In this exercise I search 14 films with (11-20) faces that contain sulfur for an electron affinity of 2.6 eV, within 0.1 eV, calculating one candidate at a time with PBE in SIESTA. I took crystal structures that had already been relaxed with PBEsol. The table below lists the band gap of each candidate, taken from earlier calculations.

```
candidate,crystal structure,film,band gap (eV)
GaInS3(11-20),R3c,9.5 Å,1.059
Pb2SeS(11-20),R-3m,8.5 Å,1.186
CrAgS2(11-20),R3m,6.9 Å,0.154
Zn3CdHgS5(11-20),R3m,5.9 Å,2.317
Be3HgSe2S2(11-20),R3m,5.5 Å,1.442
NaS(11-20),P6_3/mmc,11.1 Å,1.249
Zn3Hg2SeS4(11-20),R3m,7.9 Å,1.938
Zn5TeSe2S2(11-20),R3m,6.0 Å,2.420
Mg2Zn2CdS5(11-20),R3m,5.9 Å,2.865
Pb5SeS4(11-20),R-3m,4.2 Å,1.743
LuCuS2(11-20),P3m1,7.6 Å,1.737
Zn2TeS(11-20),R3m,4.0 Å,3.144
MgCd3Te2S2(11-20),R3m,10.8 Å,1.508
Cd4As2S(11-20),P3m1,11.1 Å,0.609
```

To pick candidates, I rely on what earlier results show for films with (11-20) faces that contain sulfur: those with a larger band gap mostly have a smaller electron affinity.

The first candidate is Be3HgSe2S2(11-20), and its electron affinity comes out as 4.2 eV. Since the value is too high, I move to Zn2TeS(11-20), whose band gap is larger at 3.144 eV. The result is 2.6 eV. It matches the target of 2.6 eV within the tolerance, so this is the crystal I was looking for.